# Matching a wanted Young's modulus for CaMg2Sb2 (P-3m1) by adjusting the share of Mg replaced by Cd

The task is to find the share of Mg replaced by Cd that puts the Young's modulus of CaMg2Sb2 (P-3m1) at 48 GPa, with a tolerance of 1 GPa. We calculate with PET-OMAD-S, using UPET. The available settings are 0, 25, 50, 75 and 100 %. There are no runs at any other setting.

We start at 50 %. That gives 60 GPa.

That is too high, and one run does not tell us which way to go. So a second run at 25 %: it gives 63 GPa.

Moving that way made it worse, so 75 % next, on the other side. Result: 56 GPa.

Same direction, one step further: 100 %, with 48 GPa.

That meets the target of 48 GPa within the tolerance, which ends the search.

Written out in one place, the runs above in the order they were made:

| share replaced (%) | Young's modulus (GPa) |
|---|---|
| 50 | 60 |
| 25 | 63 |
| 75 | 56 |
| 100 | 48 |